We searched for the biaxial strain in the (0001) plane that brings the in-plane stress of Co3Pt2 (P-3m1) to −8.699 GPa within 0.800 GPa, using PBEsol in GPAW. The possible settings are -1.5, -0.75, +0.75 and +1.5 %, and no others.

At +1.5 %, the starting value is 7.111 GPa. With the value too high and given that more stretching needs more tensile stress, the search continues at −0.75 %: −4.271 GPa.

A straight line through the last two runs reaches the target near −1.63 %. The nearest available setting, −1.5 %, gives −8.979 GPa. The result is within tolerance, which ends the search after three runs.

The full sequence of runs is given below.

```
strain (%),in-plane stress (GPa)
1.5,7.111
-0.75,-4.271
-1.5,-8.979
```